# Which of the crystals that contain antimony has the wanted density?

The task: find, among 15 crystals that contain antimony, a crystal whose density is 3.431 g/cm³, within 0.200 g/cm³. Each candidate gets its own PW91 calculation in SIESTA 5.4.2.

For each candidate, the table gives the known mean atomic mass.

| candidate | mean atomic mass (u) |
|---|---|
| TaNbSb2 (Imm2) | 129.34 |
| Al3Sb2P (I-4m2) | 59.24 |
| AuSbO2 (R-3m) | 87.68 |
| Ga2SbAs (P-4m2) | 84.03 |
| In6SbAs2P3 (P3m1) | 87.79 |
| MgReBiSb (I4/mmm) | 135.31 |
| Mg3Sb2 (Pn-3m) | 63.29 |
| AlGaBiSb (P3m1) | 106.86 |
| KMgSb (P4/nmm) | 61.72 |
| Al2InSb2As (P3m1) | 81.20 |
| AlSb (zinc blende) | 74.37 |
| AlGaTlSb3 (Imm2) | 111.06 |
| AlIn2Sb2P (P3m1) | 88.52 |
| AlSb (wurtzite) | 74.37 |
| InSb (wurtzite) | 118.29 |

Earlier results on crystals that contain antimony point to a trend: where the mean atomic mass is higher, the density is mostly higher. This trend guides the choice.

For KMgSb, our first candidate, the density is 3.141 g/cm³. Since the value lies below the target, we move to a higher mean atomic mass and take Mg3Sb2, at 63.29 u. It yields 3.487 g/cm³. That value matches the target, 3.431 g/cm³, and the search ends after two runs.